**Finding the share of Ta replaced by Bi that gives Ta2O5 (Cmmm) the wanted lattice parameter a**

The aim is to find the share of Ta replaced by Bi at which Ta2O5 (Cmmm) has a lattice parameter a of 3.8393 Å, to within 0.0030 Å. Each run uses PBEsol in the unnamed code. Only the settings 0, 8.33, 12.5 and 25 % can be computed.

A first calculation at 12.5 % yields 3.8646 Å. Since the value is too high and one run cannot indicate the direction, 25 % is tried next and gives 3.8946 Å. By a linear estimate from the two most recent runs, the target lies at about 2.0 %. At 0 %, the nearest available setting, the result is 3.8395 Å. With the target at 3.8393 Å, the result falls within the tolerance. The search therefore stops.